Finding the biaxial strain in the (001) plane that gives ZrO2 (Pca2_1) a target in-plane stress

The goal is an in-plane stress of 6.54 GPa, within 0.70 GPa, for ZrO2 (Pca2_1), and the setting we vary is the biaxial strain in the (001) plane. All runs use PBEsol in Quantum ESPRESSO. The settings open to us are -2, -1, +1 and +2 %, and no runs are possible in between.

The first run, at -1 %, gives -4.51 GPa. Our current value is too low. Physics points the way here: more stretching needs more tensile stress. Following that, we moved to +1 % and obtained 4.30 GPa.

The direction is right but the step was too small. Going further to +2 % gives 7.98 GPa. The search ends without a setting that meets the tolerance. The target of 6.54 GPa lies between the results for the neighbouring settings +1 % and +2 %, but neither comes close enough. The nearer of the two is +2 %, with 7.98 GPa, and a straight line between the two results reaches the target at about +1.6 %.